### Finding the pressure that gives ZnO (wurtzite) a chosen change in volume per atom

For ZnO (wurtzite), which pressure gives a change in volume per atom of -2.092 %? Within 0.300 % is close enough. Calculations with PBE in VASP 6.6.1 will tell. Calculations can be run at 2, 4, 6 and 8 GPa, and at no other setting.

A first calculation at 8 GPa gives -5.327 %. The first setting was the outermost one available. Its value was too low. So the remaining choices all lie on one side. We try 6 GPa next and obtain -4.117 %. From the last two runs, a linear estimate gives roughly 2.7 GPa. The closest setting we can use is 2 GPa. There the value is -1.468 %. The target is now bracketed by 2 GPa and 6 GPa. In between lies 4 GPa. There the value is -2.840 %. Settings 2 GPa and 4 GPa sit next to each other. Their results lie either side of -2.092 %. Neither falls within the tolerance. The best available is 2 GPa, at -1.468 %. Drawing a line between the two results gives about 2.9 GPa.